## Matching a target linear thermal expansion coefficient at 300 K within a set of crystals of three elements

In this example we have 10 crystals of three elements and want to find one whose linear thermal expansion coefficient at 300 K is 4.8 ×10⁻⁶/K, within 0.4 ×10⁻⁶/K. The linear thermal expansion coefficient at 300 K is calculated for one candidate at a time, using PBE in Quantum ESPRESSO 7.5. The table below lists the formation energy of all candidates, taken from calculations done earlier.

| candidate | formation energy (eV/atom) |
|---|---|
| Al2SbAs (P-4m2) | −0.30 |
| ScInN2 (P4/mmm) | −0.74 |
| Al2NiRu (Heusler) | −0.66 |
| CaMg3O4 (Pm-3m) | −2.61 |
| Al2SbP (P-4m2) | −0.33 |
| MgZnO2 (P4/mmm) | −1.99 |
| Sc4SN3 (Pm-3m) | −1.69 |
| YScCu2 (Heusler) | −0.25 |
| CaPbS2 (P4/mmm) | −1.35 |
| B2AsN (P-4m2) | 0.12 |

To choose among the candidates, we rely on earlier results for crystals of three elements. In those, a higher formation energy has mostly been accompanied by a smaller linear thermal expansion coefficient at 300 K. A first calculation for MgZnO2 gives 13.4 ×10⁻⁶/K. To bring the value down toward the target, we pick a crystal with a higher formation energy, namely Al2SbAs with −0.30 eV/atom. It yields 5.1 ×10⁻⁶/K. So this is the crystal we were looking for, with a result close enough to 4.8 ×10⁻⁶/K. The search took two runs.